## A target transverse speed of sound among crystals that contain titanium

For 10 crystals that contain titanium, PET-OMat-S calculations in UPET determine the transverse speed of sound one crystal at a time until one matches 3.3 km/s within 0.1 km/s. The following table gives the known mean atomic mass for all candidates.

```
candidate   structure  mean atomic mass (u)
Ti2CrN3          Immm                 31.63
TiCr3N4         Pm-3m                 32.49
Ti2IrSi2       P4/mbm                 68.82
ZrHfTi2Si4        P-1                 59.72
Ti3CrMoN5        I4mm                 36.16
TiWCN            P2/m                 64.43
HfTi2CN2       I4/mmm                 52.37
Ti2VCN2          Immm                 31.12
Ti2Al5Co       P4/mmm                 36.20
TiAlInP3         P3m1                 47.10
```

This trend holds for crystals that contain titanium in earlier results: as the mean atomic mass gets higher, the transverse speed of sound mostly gets lower. It guides which candidate comes next.

1. For TiAlInP3, the first candidate, the calculation yields 2.6 km/s.
2. The result falls short of the target. We pick TiCr3N4, with a lower mean atomic mass of 32.49 u, and obtain 4.4 km/s.
3. That is too high, so the next candidate has a higher mean atomic mass: Ti2Al5Co, at 36.20 u. It gives 4.2 km/s.

After three runs, the search stops with no crystal found. The results and the search rule place the mean atomic mass of the wanted crystal between 36.20 u and 47.10 u. No untried candidate lies in this interval. The nearest value comes from TiAlInP3, with 2.6 km/s.